# Protocol: the pressure needed for a target mean nearest-neighbour distance of Ru (hcp)

At which pressure does the mean nearest-neighbour distance of Ru (hcp) come to 2.6156 Å, within 0.0007 Å? I settle this with PBEsol calculations in VASP. I can run the calculations only at the following settings: 0, 2, 4 and 6 GPa.

Run 1 is at 0 GPa. It gives 2.6297 Å. The last run left the value too high. Given that pressure usually brings the atoms closer together, the next setting should be 2 GPa. With it I get 2.6250 Å.

The linear estimate from the last two runs is about 6.0 GPa. The closest setting is 6 GPa. It gives 2.6159 Å. The result lies within the tolerance. I end the search after three runs.